A crystal with the wanted density among crystals that contain platinum

The question was which of 14 crystals that contain platinum has a density of 19.2 g/cm³, within 0.5 g/cm³. I calculated the density one candidate at a time with PBEsol in GPAW. For guidance I had the mean atomic mass of all candidates already, as in this table.

```
candidate,structure,mean atomic mass (u)
ScPt3,Cu3Au type,157.55
PtH,rock salt,98.04
CuPt7,Fm-3m,178.64
HfPtS4,P-4m2,83.64
PdPt3,Cu3Au type,172.91
Pt2SiGe,P4mm,122.72
Ga3Au2Pt,C2,133.03
PtIrSi2,Pmc2_1,110.87
Ga4Pt,Ccce,94.79
VPt2Si3,Pmc2_1,87.56
LiMgPtSn,F-43m,86.26
Rb4PdPtC4,P-3m1,69.14
PtB,NiAs type,102.95
NiPdPt2Si2Ge2,Pm,94.59
```

Earlier results for crystals that contain platinum show that those with a higher mean atomic mass mostly have a higher density as well, so I used that to guide the choice. I started with PtIrSi2, which gave 12.7 g/cm³. The value was below the target. Going to a higher mean atomic mass meant ScPt3, at 157.55 u, which gave 16.9 g/cm³. To bring the value up, I chose PdPt3, with a higher mean atomic mass of 172.91 u, and it gave 19.3 g/cm³. That puts it within the tolerance, so I stopped the search with this crystal.